I search 11 crystals that contain oxygen for a transverse speed of sound of 2.98 km/s, allowing 0.06 km/s. One candidate at a time, I compute the transverse speed of sound with MACE-MPA-0 in MACE 0.3.16.

I start from the volumes per atom found in earlier calculations, listed here for each candidate.

```
candidate	volume per atom (Å³)
Ba3Hf2TiO9 (P-3m1)	14.3
SrY4PbO8 (Amm2)	15.6
BaSrHfSnO6 (P4/mmm)	14.4
CdCu2SnO4 (P-3m1)	15.0
Al2GaInO6 (R3)	10.0
TaNbO4 (Pmn2_1)	12.2
KBaNbPbO6 (F-43m)	15.0
Mg4SiGeO8 (P3m1)	11.1
TaNb5O15 (P1)	13.5
Zn3Ga2O6 (R3m)	11.6
ScIn2BiO6 (P-3m1)	14.5
```

Earlier results for crystals that contain oxygen show that those with a larger volume per atom mostly have a lower transverse speed of sound. I use this to choose the next candidate.

1. For CdCu2SnO4, my first candidate, I obtain 2.07 km/s.
2. The value is too low, so the next candidate is TaNbO4, with a smaller volume per atom of 12.2 Å³. It yields 2.99 km/s.

This crystal meets the requirement, and the search ends.